Aim: the biaxial strain in the (0001) plane that brings the band gap of GaAlN2 (P3m1) to 4.25 eV, within 0.02 eV. Method: GLLB-SC in GPAW. The crystal structures were relaxed beforehand with PBEsol. I can run the calculations only at the following settings: 0, +0.8, +1.6 and +2.4 %.

The first run, at 0 %, gives 4.43 eV.
Because the starting setting was already at the edge of the range and its result was too high, the search can only move in one direction. I take +1.6 % and obtain 4.25 eV.
This is within the tolerance, so I stop here.